So for TiTa3C4 (Pmmm), we're looking for the strain along [010] under uniaxial stress where the density comes out at 11.914 g/cm³, within 0.020 g/cm³. The runs are PET-MAD-S 1.6, done in UPET 0.3.1. Runs are possible at -1.5, 0, +1.5 and +3 %. That's the full list.

First run: 0 %. Result: 12.193 g/cm³. Our value is too high. Because stretching a crystal usually lowers its density, the next step is +1.5 %. It gives 12.058 g/cm³. Draw a straight line through the last two runs. It hits the target at about +3.1 %. The nearest setting we can use is +3 %. There we get 11.922 g/cm³. Close enough to 11.914 g/cm³. We can stop.